A value of the strain along [1-100] under uniaxial stress is sought for which AlN (wurtzite) has a Young's modulus of 294.7 GPa, within 0.7 GPa. The Young's modulus is calculated with PBEsol using Quantum ESPRESSO. Calculations are available only at the settings -1.2, 0, +1.2 and +2.4 %.

The first run, at -1.2 %, gives 301.0 GPa. The first run was made at an extreme of the available settings, and the value obtained was too high. Only the settings on one side therefore remain, and +1.2 % is taken next. It gives 296.3 GPa. From a straight line through the two latest points, the target is expected at about +2.0 %. A run at +2.4 %, the nearest possible setting, gives 292.9 GPa. Between the neighbouring settings +1.2 % and +2.4 % no further setting is available, and the target of 294.7 GPa falls between their results. Neither result is within the tolerance. The best approximation is 296.3 GPa, obtained at +1.2 %. By interpolation along a straight line, the target would be reached at about +1.8 %.